At which pressure does the change in volume per atom of CoAg (R-3m) reach -5.974 %, give or take 0.300 %? Calculations with PBE in VASP can answer that. The choice is limited to the settings that can actually be calculated, namely 3, 6, 9 and 12 GPa.

A first calculation at 3 GPa yields -2.229 %. The opening run sat at one end of the range of settings, and its value was too high. With only one direction left to explore, we move to 6 GPa, which produces -4.195 %. The last two runs, joined by a straight line, reach the target at roughly 8.7 GPa. So the next run is at 9 GPa, the nearest setting available, giving -5.941 %. With this result inside the tolerance, the search is complete after three runs.